I searched 12 crystals that contain zinc for an effective hole mass of 0.69 mₑ, with a tolerance of 0.02 mₑ, calculating one candidate at a time with PBE in CP2K 2026.2.

Earlier calculations give the band gap of each candidate, listed in the table below.

| candidate | structure | band gap (eV) |
|---|---|---|
| Ba5Sr3Zn4S12 | Pm | 2.223 |
| Mg3Zn4CdS8 | Pm | 2.174 |
| Mg3Zn2S5 | Immm | 1.204 |
| Zn5Te3Se2 | R3m | 0.474 |
| Zn2Cd2Te2SeS | Pmm2 | 0.419 |
| Zn3Cd2Se2S3 | R3m | 0.703 |
| ZnSnP2 | I-42d | 0.666 |
| ZnCdSe2 | P3m1 | 0.589 |
| SrMgZnN2 | P2/m | 0.957 |
| Mg2Zn5CdSe8 | R3m | 0.926 |
| Li4Zn4As3P | P-43m | 0.715 |
| ZnGaInTe4 | I-4 | 0.847 |

I chose the next candidate using a trend from earlier results: for crystals that contain zinc, a larger band gap mostly means a larger effective hole mass.

First I calculated Zn3Cd2Se2S3 and got 0.34 mₑ. That is too low. The next candidate has a larger band gap. It is Mg3Zn4CdS8, at 2.174 eV, and it gives 0.54 mₑ. To bring the value up, Ba5Sr3Zn4S12 is chosen for its larger band gap (2.223 eV). Result: 0.69 mₑ. That matches 0.69 mₑ, so this is the crystal I was after, found in three runs.